The question is which strain along [100] under uniaxial stress brings the density of SnSiO4 (Cmmm) to 5.745 g/cm³, within 0.004 g/cm³. Each run uses CHGNet 0.3.0 in the chgnet package. Available settings for runs: -1.6, -0.8, 0, +0.8 and +1.6 %, and none in between.

Starting at +1.6 % gives 5.703 g/cm³. Because stretching a crystal usually lowers its density, a value that is too low points to 0 %. That setting gives 5.746 g/cm³. That is close enough to 5.745 g/cm³, within tolerance, so no further run is made.